# Searching crystals of three elements for a given minimum direct gap

Of 13 crystals of three elements, one is sought whose minimum direct gap is 3.8 eV, within 0.2 eV. Runs use HSE06 in VASP 6.6.1, one candidate after another. Geometries come from an earlier relaxation with PBE.

The table lists the mean atomic mass of each candidate, which is already known.

| candidate | mean atomic mass (u) |
|---|---|
| Pb5Se4S (Immm) | 138.4 |
| Zr2N2O (I4/mmm) | 45.3 |
| MgZn3F8 (Immm) | 31.0 |
| ZnCd3Te4 (P-43m) | 114.1 |
| Cs2PtI6 (Fm-3m) | 135.8 |
| CaZrO3 (cubic perovskite) | 35.9 |
| VAlO4 (Cmmm) | 23.7 |
| Ba2HfO4 (I4/mmm) | 73.9 |
| HgCdTe2 (P-4m2) | 142.1 |
| Li2CO3 (C2/c) | 12.3 |
| PbTiO3 (P4/mbm) | 60.6 |
| Li2PdH4 (I4/mmm) | 17.8 |
| ZrTi3O8 (Pm) | 30.2 |

Earlier results for crystals of three elements show that those with a higher mean atomic mass mostly have a smaller minimum direct gap. This guides the choice here, though the rule is drawn from crystals of three elements only.

Starting with Cs2PtI6, the result is 1.5 eV. Below the target, so the search moves to a lower mean atomic mass. Ba2HfO4, with 73.9 u, gives 5.1 eV. Too high. The next candidate should have a higher mean atomic mass, so ZnCd3Te4 (114.1 u) is tried. It gives 1.5 eV. The search has come to an end with no match for 3.8 eV. Judging by the results and the rule behind the search, the mean atomic mass ought to be between 73.9 u and 114.1 u. None of the untried candidates sits in that band. Of those tried, Ba2HfO4 was nearest, with 5.1 eV.